Finding the biaxial strain in the (010) plane at which Co5Re3 (Pmm2) reaches a target volume per atom

Using UPET with PET-OMat-S, we search for the biaxial strain in the (010) plane that gives Co5Re3 (Pmm2) a volume per atom of 12.59 Å³, accepting any result within 0.04 Å³ of this value. Runs are available at -2.4, -1.2, 0, +1.2 and +2.4 % and at no other setting.

Starting at 0 %, we obtain 12.52 Å³. As the current result is too low and stretching a crystal usually gives it more volume, the search continues on the side this indicates, with +1.2 %. That run gives 12.70 Å³. Between the neighbouring settings 0 % and +1.2 % the result passes the target of 12.59 Å³, but neither lies within the tolerance, so no setting is found. The nearest is 0 %, which gives 12.52 Å³. A linear interpolation between the two results reaches the target at roughly +0.5 %.